# Finding the pressure at which MgGeO3 (R32) reaches a target minimum optical phonon frequency

We determine at what pressure the minimum optical phonon frequency of MgGeO3 (R32) comes to 211 cm⁻¹ within a tolerance of 1 cm⁻¹. The calculations are carried out with PBE in VASP 6.6.1. Only the settings 0, 2, 4 and 8 GPa are admissible in the runs, which means that the search proceeds over these values alone.

We begin at 0 GPa, where the calculation yields 201 cm⁻¹. The extreme setting used in the first run produced a value that was too low, which leaves only one side of the range open. The run with 4 GPa follows and gives 211 cm⁻¹. Since this falls inside the tolerance, the search ends, after two runs in total.